The question for ZnO (wurtzite) is at which biaxial strain in the (10-10) plane its density reaches 5.769 g/cm³, within 0.010 g/cm³. We answer it with r2SCAN calculations in VASP 6.6.1. The choice is restricted to the settings we can actually run, which are -2.4, -1.2, 0, +1.2 and +2.4 %.

Our first run is at 0 %. It comes out at 5.688 g/cm³. So far the result is too low. We know that stretching a crystal usually lowers its density, so that points to -1.2 % as the next setting. It gives 5.743 g/cm³. Still short of the target after a step in the right direction, we continue to -2.4 %, which gives 5.802 g/cm³. No setting hits the target. The target of 5.769 g/cm³ falls between the results for -2.4 % and -1.2 %, but neither lands within the tolerance. The closest is -1.2 %, at 5.743 g/cm³. A straight line between the two puts the target at roughly -1.7 %.